The aim is to find the pressure at which MnGeO3 (R3c) has a lattice parameter c of 12.78 Å, within 0.02 Å. The runs use PBEsol+U in VASP. Runs can be made at 0, 2.5, 5, 7.5 and 10 GPa only.

The first run is made at 0 GPa. The result is 13.10 Å. The result so far was too high. Since pressure usually shortens the lattice parameters, the next run used 5 GPa. It gave 12.94 Å. A straight line through the last two runs reaches the target at about 10.0 GPa. The nearest available setting is 10 GPa. It gives 12.78 Å. The result lies within the tolerance. No further runs were needed.

The runs are collected in the table below. They are listed in the order in which they were carried out.

| pressure (GPa) | c (Å) |
|---|---|
| 0 | 13.10 |
| 5 | 12.94 |
| 10 | 12.78 |